Searching crystals that contain palladium for a target mean nearest-neighbour distance

Which of 16 crystals that contain palladium has a mean nearest-neighbour distance of 2.85 Å, within 0.02 Å? We compute the mean nearest-neighbour distance one candidate at a time with rev-vdW-DF2 in CP2K 2026.2. Listed below is the mean atomic mass of each candidate, already known:

```
candidate     structure  mean atomic mass (u)
Li2InPd           F-43m                  58.8
PdSe2              Pa-3                  88.1
AuPd               R-3m                 151.7
HfPdSe4            P2/m                 100.1
YPd3         Cu3Au type                 102.0
LaPd3        Cu3Au type                 114.5
Sr2PdO3            Immm                  54.9
TiPdGe           P4/nmm                  75.6
ZrPdSi     half-Heusler                  75.2
TiPdSi     half-Heusler                  60.8
K2PdBr4          P4/mmm                  72.0
BaPd2Sb2         P4/mmm                 118.7
PdTeSe             P3m1                 104.3
ScPd2Sn         Heusler                  94.1
NbPdW2Si5            Cm                  78.6
Rb2Pd3S4           Fddd                  68.7
```

Earlier results show that, for crystals that contain palladium, the mean nearest-neighbour distance is mostly larger when the mean atomic mass is higher. This guides which candidate comes next.

For PdSe2, the first candidate, the result is 2.53 Å.

Too low. Next is BaPd2Sb2, with the higher mean atomic mass of 118.7 u, giving 2.94 Å.

The last two results, joined by a straight line, suggest a mean atomic mass of roughly 112.0 u. The remaining candidate nearest to it, LaPd3 at 114.5 u, yields 2.99 Å.

The result for LaPd3 moved away from the target, against the rule of thumb, so the mean atomic mass is not all that counts. The search continues. Since the value is too high, we pick ScPd2Sn with its lower mean atomic mass (94.1 u) and obtain 2.86 Å.

The result is within tolerance, so this is the crystal sought, and the search ends after four runs.